For MoO3 (P2_1/m), we searched for the strain along [001] under uniaxial stress yielding a band gap of 2.72 eV within 0.01 eV, with each run calculated at the mBJ level in VASP. The geometries were taken from earlier relaxations performed with r2SCAN+rVV10. Runs can be carried out only at -1.5, 0, +0.75 and +1.5 %, with no intermediate settings.

Starting at 0 %, we obtain 2.67 eV. With the value below the target and only one point available, we added a run at -1.5 %, which yields 2.71 eV. With this result inside the tolerance, the search stops, having taken two runs in total.